It is to be determined at which strain along the line at right angles to a shortest lattice vector under uniaxial stress a mean nearest-neighbour distance of 2.0946 Å ± 0.0006 Å is obtained for ZrHfO4 (single layer). PET-MAD-S 1.6 calculations are run in UPET for this. Only the settings -1, 0, +1 and +2 % can be used for the runs.

A starting run at 0 % yields 2.1012 Å. It is known that stretching a crystal usually moves its atoms apart. With the current value too high, the search was therefore moved to -1 %, which gave 2.0949 Å. Since the tolerance is satisfied, the search stops at this point, after two runs.